One at a time, 13 crystals that contain silicon are calculated with PBEsol in VASP 6.6.1 until one has a formation energy of −2.87 eV/atom, within 0.10 eV/atom.

The table lists the volume per atom of each candidate from earlier calculations.

| candidate | structure | volume per atom (Å³) |
|---|---|---|
| Si3Ge5 | P3m1 | 21.6 |
| FeNiSi4 | R-3m | 12.7 |
| HfNbSi2O8 | I-4 | 9.5 |
| ScNbSiGeO8 | I-4m2 | 10.8 |
| HfNb3Si4 | Pmmm | 15.8 |
| EuIn2Si2 | P4mm | 27.3 |
| Al6Si | C2/m | 15.8 |
| CoPdPt2Si2Ge2 | Pm | 14.5 |
| Zn2SiSnAs4 | I-4 | 23.2 |
| CoNi3Si3Ge | Imm2 | 11.6 |
| TaWSi2 | R-3m | 16.0 |
| Cd4SiSnO8 | I-4 | 14.6 |
| HfTi2Ni2Si3 | Pm | 14.1 |

For crystals that contain silicon, earlier results link a larger volume per atom to a higher formation energy in most cases, which guides the choice of candidate.

First comes CoPdPt2Si2Ge2, which gives −0.58 eV/atom.

This is more than the target, which points toward a smaller volume per atom. HfNbSi2O8, with 9.5 Å³, gives −2.93 eV/atom.

This crystal is the one looked for, found after two runs.